This search looks for the strain along [0001] under uniaxial stress at which the density of TaNbN2 (P-6) comes to 11.008 g/cm³, to within 0.010 g/cm³. PET-OMAD-S calculations, run in UPET 0.3.1. Only 0, +1, +2 and +3 % are open for calculation.

Starting at +2 %: 10.977 g/cm³. As stretching a crystal usually lowers its density, a value that is too low calls for a step toward 0 %. That run gives 11.102 g/cm³. The results at 0 % and +2 % lie on either side of the target. +1 % gives 11.040 g/cm³. +1 % and +2 % are adjacent settings whose results enclose 11.008 g/cm³. Neither is within tolerance, so the search stops without a match. +2 % is nearer, at 10.977 g/cm³. By linear interpolation the target would be reached at about +1.5 %.